## Search over thickness of a hydrogen-capped film with (11-20) faces for a target band gap in Si3Ge (P3m1)

Using PBEsol in GPAW 26.7.0, the thickness of a hydrogen-capped film with (11-20) faces is varied until the band gap of Si3Ge (P3m1) lies within 0.10 eV of 1.72 eV. Structures used here come from an earlier relaxation with PBE. Runs are possible at 3.9, 7.8, 11.7 and 15.6 Å only, so the answer has to be one of these settings.

The first run, at 11.7 Å, gives 1.18 eV.
This is too low, and one run does not show which way to go, so a second run is made at 7.8 Å. It gives 1.73 eV.
With this value inside the tolerance, the search stops after two runs.